The aim is to find the strain along [001] under uniaxial stress at which the minimum direct gap of Al2InBN4 (P-42m) reaches 2.011 eV, to within 0.005 eV. Calculations with PBEsol in VASP 6.6.1 are used for this. Only the following settings can be calculated: -2, -1, 0, +1 and +2 %.

First run: 1.935 eV at -2 %. The first run used a setting at one end of the available range, and its value was too low. Only settings on one side therefore remain, and the next is 0 %, which gives 1.983 eV. From the last two runs, a linear estimate places the target at roughly +1.2 %. The run at +1 %, the nearest setting, yields 2.008 eV. That meets the target of 2.011 eV within the tolerance, and the search stops after three runs.